For GaAlAs2 (Cm), the question is which share of As replaced by P gives a lattice parameter c of 7.82 Å, within 0.02 Å. Calculations with WC, run in SIESTA 5.4.2, are used to answer it. The runs were limited to 0, 33.3, 66.7, 83.3 and 100 %, and any answer has to be chosen from among these settings.

A first calculation at 66.7 % yields 7.86 Å. This is too high, and with only one run it is not yet clear which way to go. A second run is therefore made at 0 %, giving 8.07 Å.

A linear estimate from the last two results puts the target near 79 %. We run the closest available setting, 83.3 %, and obtain 7.81 Å. This meets the target within the tolerance, and the search stops after three runs.

For reference, the runs described in this section are listed below in the order they were performed.

| share replaced (%) | c (Å) |
|---|---|
| 66.7 | 7.86 |
| 0 | 8.07 |
| 83.3 | 7.81 |